This section looks for the pressure that gives GaIn3Se3S (P3m1) a volume per atom of 25.5 Å³, allowing a tolerance of 0.2 Å³. The calculations were carried out with PBEsol+D3 in SIESTA. For this part of the report, the only settings that could be modelled were 0, 2, 4 and 8 GPa.

I started at 0 GPa, which gives 26.7 Å³. It is known that pressure lowers the volume per atom. As the result up to this point was too high, this pointed towards 4 GPa, which gave 24.4 Å³. A linear estimate based on the last two runs gives about 2.1 GPa. The nearest available setting is 2 GPa, and there the result is 25.4 Å³. Since this is within the tolerance, the search stopped at this point, having taken three runs.